# Searching over the share of Rb replaced by Cs to reach a target density for Rb4CuIrC4 (P-3m1)

In this example we wanted to know at which share of Rb replaced by Cs the density of Rb4CuIrC4 (P-3m1) reached 4.214 g/cm³, within 0.040 g/cm³. We answered this with PBEsol calculations in VASP 6.6.1. We could only run calculations at 0, 25, 50, 75 and 100 %, so we limited the search to these settings.

As a starting point we chose 75 %. The result was 4.785 g/cm³. That was too high. To learn which way the value changed, we ran a second calculation at 25 %, which gave 4.404 g/cm³. A linear estimate from the last two runs put the target near 0 %. We used 0 %, the closest setting we could take, and obtained 4.218 g/cm³. The value lay within the tolerance, and the search was complete after three runs.

The table below lists all the runs described above, in the order in which they were made.

```
share replaced (%)	density (g/cm³)
75	4.785
25	4.404
0	4.218
```